The question is which strain along [010] under uniaxial stress brings the volume per atom of WMo3N4 (P2/m) to 9.796 Å³, within 0.005 Å³. Calculations with PBEsol in VASP answer it. Runs are possible only at -1, -0.5, 0, +0.5 and +1 %.

The search starts at 0 %. The result is 9.844 Å³. The value so far is too high. It is known that stretching a crystal usually gives it more volume. This points to -0.5 %. The run there gave 9.820 Å³.

A straight line through the last two results points to roughly -1.00 %. The next run uses -1 %, the nearest setting. It yields 9.796 Å³. This meets the target of 9.796 Å³ within the tolerance. The search stops after three runs.